Among 11 crystals of space group Pm that contain arsenic, the one with a longitudinal speed of sound of 4.38 km/s, within 0.08 km/s, is sought. The longitudinal speed of sound is calculated for one candidate at a time, with MACE-MPA-0 in MACE. The mean atomic mass is already known for each candidate. It is listed below.

| candidate | mean atomic mass (u) |
|---|---|
| AlIn2As3 | 80 |
| Sc2GaAsN4 | 36 |
| Al2GaIn2As2P3 | 60 |
| GaIn5SbAs4P | 91 |
| In3BiAsP | 110 |
| InBAsP | 58 |
| Ga6As4PN | 64 |
| Ga2B2Sb3As | 75 |
| Ga7InAs8 | 75 |
| Sb3As5Te6 | 108 |
| AlGaIn3As2P3 | 68 |

Earlier results are available for crystals of space group Pm that contain arsenic. They show that those with a higher mean atomic mass mostly have a lower longitudinal speed of sound, and the candidates are chosen accordingly.

The first choice is Sb3As5Te6, with a result of 3.04 km/s. This is too low. So a crystal with a lower mean atomic mass is taken next: Ga6As4PN, with 64 u. It gives 4.78 km/s. The value is too high. The next candidate, Ga2B2Sb3As, has a higher mean atomic mass (75 u). For it, 4.52 km/s is obtained. A straight line through the last two results puts the target at a mean atomic mass of about 81 u. Of the crystals left, AlIn2As3 comes nearest, with 80 u. It gives 4.32 km/s. This is the crystal that was looked for, and the search ends.